Out of 11 crystals of three elements, which one comes to a band gap of 9.71 eV, within 0.20 eV? We check the candidates one after another with r2SCAN50 in VASP. The structures themselves were not relaxed in these calculations. That step had been done earlier with HSE06. The table below gives the mean atomic mass, which is known for all candidates:

| candidate | mean atomic mass (u) |
|---|---|
| Ga4SbAs3 (Pm) | 78.2 |
| IrSbSe (P2_13) | 131.0 |
| ZrSnO4 (Pmm2) | 45.7 |
| Ga4SbAs3 (P6_3mc) | 78.2 |
| ZrSnO4 (P-42_1m) | 45.7 |
| Ga4SbAs3 (Cmc2_1) | 78.2 |
| GaCuO2 (R-3m) | 41.3 |
| RhSbSe (P2_13) | 101.2 |
| ZrSnO4 (Pmmm) | 45.7 |
| Sc2Ge2O7 (C2/m) | 31.6 |
| ZrSnO4 (I4_1md) | 45.7 |

Among crystals of three elements, a higher mean atomic mass has mostly gone together with a smaller band gap in earlier results. That helps decide which candidate to try.

First up is ZrSnO4 (Pmm2), and its band gap is 7.46 eV. The value lies below the target. A crystal with a lower mean atomic mass should help, so Sc2Ge2O7 (31.6 u) is next, giving 9.82 eV. With this result, the search is over: this is the crystal we wanted, found after two runs.